For ZrHfTe2Se2 (P-3m1) we set out to find the biaxial strain in the (0001) plane at which its density reaches 6.91 g/cm³, within 0.02 g/cm³, by calculation with r2SCAN+D3(BJ) in VASP. The calculations could only be carried out at -1.5, 0, +1.5 and +3 %, so the answer has to be read from these settings.

Our starting point was 0 %, where the calculation gave 6.77 g/cm³. The value obtained so far was too low, and since stretching a crystal usually lowers its density, the search moved to −1.5 %, which gave 6.92 g/cm³. This lies within the tolerance, so the search ended here after two runs. By interpolation between the runs, exactly 6.91 g/cm³ corresponds to a setting of about −1.40 %.